Here we search for the pressure that gives BaSe (rock salt) a volume per atom of 34.29 Å³, within 0.08 Å³, using AM05 in Quantum ESPRESSO. Keep in mind that runs can be done at 0, 0.5, 1 and 2 GPa and nowhere in between.

A first run at 0 GPa gives 35.92 Å³. So far the result is too high. We know that pressure lowers the volume per atom, so we move to 0.5 GPa and get 35.45 Å³. Draw a straight line through the last two results: it hits the target near 1.73 GPa. The nearest setting we can use is 2 GPa, and it gives 34.24 Å³. That is close enough to 34.29 Å³, so we stop.